Search over biaxial strain in the (110) plane for a target volume per atom in ScB12 (Fm-3m)

Calculations with LAK in VASP were run to find the biaxial strain in the (110) plane that brought the volume per atom of ScB12 (Fm-3m) to 7.746 Å³ within 0.020 Å³. Runs were restricted to -2.25, -1.5, -0.75 and 0 %.

The first run, at 0 %, gave 7.846 Å³. It was known that stretching a crystal usually gives it more volume. As the current value was too high, the search moved to −0.75 %, which gave 7.744 Å³. This satisfied the target value, 7.746 Å³, within the tolerance. The search was stopped after two runs. Interpolation between the runs placed the exact value of 7.746 Å³ at about −0.735 %.